Question: at which biaxial strain in the (001) plane does the mean nearest-neighbour distance of Cs4SnPbSe6 (Cm) reach 2.9519 Å, within 0.0007 Å? We answer this with PET-OMat-S calculations in UPET 0.3.1. Runs are only possible at 0, +1, +2 and +3 %.

At +3 %, the first calculation gives 2.9543 Å. So far the result is too high. From physics, stretching a crystal usually moves its atoms apart. The next setting is chosen on the side this points to. +2 % gives 2.9516 Å. That is close enough to 2.9519 Å. We stop after two runs. For exactly 2.9519 Å, interpolation gives a setting of about +2.11 %.